This search looks for the biaxial strain in the (0001) plane that brings the mean nearest-neighbour distance of GeSb2Te4 (R3m) to 3.045 Å, with a tolerance of 0.002 Å, using rVV10 calculations run in the unnamed plane-wave code. The calculations are restricted to the following settings: -2, -1, 0, +1 and +2 %.

The initial setting is -2 %, and it gives 3.002 Å. With the value too low, the choice of the next setting follows from the fact that stretching a crystal usually moves its atoms apart. Accordingly, -1 % is tried next, and it yields 3.012 Å. From a straight line through the latest two values, the target falls at roughly +2.3 %. Running the nearest setting, +2 %, gives 3.044 Å. This lies within the tolerance, which completes the search.

The runs are gathered below in the order they were performed.

| strain (%) | mean nearest-neighbour distance (Å) |
|---|---|
| -2 | 3.002 |
| -1 | 3.012 |
| 2 | 3.044 |